Question: which of 10 crystals of space group P-3m1 that contain oxygen has an elastic constant C44 of 56.4 GPa, within 4.0 GPa? The elastic constant C44 is calculated with SevenNet-l3i5 in SevenNet 0.13.0, one candidate at a time. Earlier calculations give the formation energy of each candidate:

| candidate | formation energy (eV/atom) |
|---|---|
| Sr3MgNb2O9 | -2.862 |
| ScAl2InO6 | -2.768 |
| CdCu2SnO4 | -0.788 |
| MgCu2SiO4 | -1.388 |
| AlGa3Cu4O8 | -1.512 |
| Sc2GaInO6 | -2.454 |
| YScAl2O6 | -3.225 |
| Nb4BPO2 | -0.935 |
| AlGaAu2O4 | -1.527 |
| Ba2SrTi3O9 | -3.098 |

Since earlier results for crystals of space group P-3m1 that contain oxygen mostly pair a higher formation energy with a lower elastic constant C44, the search is guided by the formation energy.

For CdCu2SnO4, the first candidate, the elastic constant C44 is 9.9 GPa. To raise the result, the next crystal has a lower formation energy: AlGaAu2O4, -1.527 eV/atom, giving 35.5 GPa. Since the value is too low, the next candidate has a lower formation energy: Sc2GaInO6, with -2.454 eV/atom. Result: 58.2 GPa. That is the crystal we were looking for, found after three runs.